For ScAlIn2N4 (Cm), the goal is a volume per atom of 14.092 Å³ within 0.010 Å³, and the strain along [100] under uniaxial stress that gives it is sought through WC calculations in SIESTA. Only the settings -2, -1, 0, +1 and +2 % were available for the runs.

At 0 %, the first run yields 13.990 Å³.

The value so far is too low. Since stretching a crystal usually gives it more volume, the next setting is +1 %, which gives 14.041 Å³.

From a linear estimate through the last two runs, the target lies near +2.0 %, so the next run is at +2 %, the closest setting available. It gives 14.091 Å³.

This is within the tolerance, and the search ends after three runs.

The complete set of runs, in the order in which they were made, is given in the table below.

```
strain (%),volume per atom (Å³)
0,13.990
1,14.041
2,14.091
```